The search concerned HfTi2W3N6 (P3m1): at which biaxial strain in the (0001) plane would its density be 11.99 g/cm³, within 0.04 g/cm³? It was carried out with r2SCAN in VASP 6.6.1. Calculations could be performed at -2, -1, 0, +1 and +2 %, and at these settings alone.

A first run was made at 0 %. It gave 12.31 g/cm³.

So far the result had been too high. It is known that stretching a crystal usually lowers its density. The search therefore moved to +2 %, and this gave 11.97 g/cm³.

This lay within the tolerance of the target, and the search ended there after two runs.